Which biaxial strain in the (100) plane gives Fe5Ni2Pt3 (P4/mmm) a mean nearest-neighbour distance of 2.5107 Å? A deviation of up to 0.0020 Å is accepted. The mean nearest-neighbour distance is calculated with EAM in LAMMPS 22 Jul 2025. Only -4.5, -3, -1.5 and 0 % are open to calculation.

We start at 0 % and get 2.5248 Å. The value so far is too high. Since stretching a crystal usually moves its atoms apart, the next setting is -3 %. It gives 2.5002 Å. Assuming a straight line through the last two runs, the target falls at about -1.7 %. The nearest setting, -1.5 %, gives 2.5116 Å. Close enough to the target of 2.5107 Å. The search ends after three runs.

The runs, in the order they were carried out, are collected here.

```
strain (%)	mean nearest-neighbour distance (Å)
0	2.5248
-3	2.5002
-1.5	2.5116
```